### Matching a set effective hole mass within a group of crystals that contain phosphorus

An effective hole mass of 0.36 mₑ, within 0.01 mₑ, is sought among 12 crystals that contain phosphorus. Candidates are calculated one after another with GLLB-SC in GPAW. The crystal structures had been relaxed with r2SCAN before these calculations. For each candidate, the minimum direct gap was calculated earlier. These values appear below.

| candidate | minimum direct gap (eV) |
|---|---|
| Ga2AsP (Cm) | 1.9 |
| B3P2N (Cmc2_1) | 1.4 |
| AlP (wurtzite) | 3.9 |
| GaP (zinc blende) | 3.0 |
| Li5PS4Cl2 (Amm2) | 4.8 |
| AlGa5P6 (C222) | 2.7 |
| Ga2AsP (P3m1) | 1.7 |
| AlInP2 (I-42d) | 2.9 |
| AlP (zinc blende) | 4.7 |
| B3AsP2 (Cmc2_1) | 1.8 |
| Al5GaP6 (Cm) | 3.1 |
| BaCaMg4P4 (P2/m) | 2.7 |

In crystals that contain phosphorus, the minimum direct gap and the effective hole mass mostly rise together, as earlier results show. Those with a larger minimum direct gap thus tend to have a larger effective hole mass. This guided the search.

The search begins with GaP, which gives 0.24 mₑ. This lies below the target. A larger minimum direct gap is needed. Al5GaP6 has 3.1 eV and gives 0.36 mₑ. This crystal is the one sought. The search needed two runs in total.